The share of Sb replaced by As required for a target band gap in AlGa5Sb6 (C222)

At which share of Sb replaced by As does AlGa5Sb6 (C222) attain a band gap of 1.27 eV, to within 0.03 eV? This was determined from r2SCAN calculations performed with GPAW 26.7.0. Calculations are available only at the following settings: 0, 33.3, 66.7, 83.3 and 100 %.

The first run, at 83.3 %, gives 0.89 eV.

The value falls short of the target. To establish the direction of change, a second calculation was performed at 100 %, yielding 1.25 eV. The tolerance is thus satisfied, and the search terminates after two runs.